**Finding the strain along [010] under uniaxial stress that gives TeH3CCl3 (P2_1/c) a chosen uniaxial stress**

The goal is a uniaxial stress of -0.07 GPa for TeH3CCl3 (P2_1/c), with a tolerance of 0.01 GPa. We vary the strain along [010] under uniaxial stress and calculate each case with PET-MAD-S 1.6+D3(BJ) in UPET 0.3.1. The available settings are limited to -2, -1, +1 and +2 %. Other settings cannot be computed.

A first calculation at -2 % gives -0.15 GPa.

Here the result is too low. Since more stretching needs more tensile stress, we can tell where to look rather than guess. The next run uses -1 %, and it yields -0.07 GPa. This meets the target of -0.07 GPa within the tolerance. The search took two runs.